The aim is to find the strain along [1-100] under uniaxial stress at which BN (P6_3/mmc) has a mean nearest-neighbour distance of 1.455 Å, within 0.001 Å. The runs were made with rev-vdW-DF2 in VASP. The choice is limited to -1, 0, +1 and +2 %, since these are the only settings at which runs can be made.

The search starts at -1 %, with a result of 1.438 Å. Here the value is too low, and stretching a crystal usually moves its atoms apart. This points to 0 % as the next setting, which yields 1.449 Å. Drawing a straight line through the two latest points puts the target at roughly +0.5 %. At +1 %, the nearest available setting, the result is 1.452 Å. The last two results, joined by a straight line, reach the target at about +2.0 %. A run at +2 %, the nearest setting, gives 1.455 Å. The result lies within the tolerance, and the search stops here.